For TaPb2BiO6 (C2/m), the aim was to find the biaxial strain in the (100) plane at which the mean nearest-neighbour distance reaches 2.148 Å, to within 0.001 Å. The calculations were made with MACE-MPA-0 in MACE. Runs are possible only at the following settings: -3, -2, -1 and 0 %.

The starting point was 0 %, where the result was 2.156 Å. With the result too high, I relied on the fact that stretching a crystal usually moves its atoms apart. That points towards −2 %, which gave 2.148 Å. With this result the target is met within the tolerance, after two runs.